Calculations with PBE, performed in Quantum ESPRESSO, are used to find the thickness of a film with (11-20) faces that brings the surface energy of VWN2 (P-6m2) to 2.52 J/m² within 0.01 J/m². Runs are possible at 4.2, 5.7, 7.1 and 8.5 Å only, and no other settings were considered.

Starting at 8.5 Å, the calculation yields 2.47 J/m². With the first run placed at the extreme setting and its value too low, all remaining candidates lay on one side. Of these, 5.7 Å was calculated next and yielded 2.54 J/m². The target is bracketed by the runs at 5.7 Å and 8.5 Å. A calculation at 7.1 Å, between the two, gives 2.52 J/m². The target value, 2.52 J/m², is thus reached within the tolerance, and the search was stopped.